**Crystals that contain magnesium: selection by degree of spin polarisation near the Fermi level**

The search covers 15 crystals that contain magnesium and seeks a degree of spin polarisation near the Fermi level of 51.0 %, within 2.0 %. Each step is one r2SCAN calculation in VASP 6.6.1.

Known beforehand is the mean atomic mass of every candidate:

```
candidate           structure  mean atomic mass (u)
Sr2MgReO6                I4/m                  48.2
MgCoPI                   Pmm2                  60.3
SrMgZrVO6               F-43m                  35.0
MgCd2NiO4                P3m1                  46.5
ErMg                CsCl type                  95.8
Mg2Co3Pt3C2             P-4m2                  83.5
MgCrO3       cubic perovskite                  24.9
Mg2FeCl6                Fm-3m                  35.2
MgCdCo2O4                  Pm                  39.8
MgCd2CoO4                P3m1                  46.5
MgVN2                P6_3/mmc                  25.8
MgCdCu2O4                  Pm                  41.0
NaNdMgHg                F-43m                  98.0
Mg2FeF6                 Fm-3m                  24.3
MgCu3O4                  Amm2                  34.9
```

The choice uses a trend from earlier results for crystals that contain magnesium: where the mean atomic mass is higher, the degree of spin polarisation near the Fermi level is mostly lower. For MgCd2CoO4, the first candidate, the degree of spin polarisation near the Fermi level is 91.6 %. Since the value is too high, the next candidate has a higher mean atomic mass: ErMg, with 95.8 u. Result: 56.2 %. The result is above the target. A higher mean atomic mass is needed, so NaNdMgHg (98.0 u) comes next and gives 49.3 %. With this result the target 51.0 % is met, and this crystal is the answer.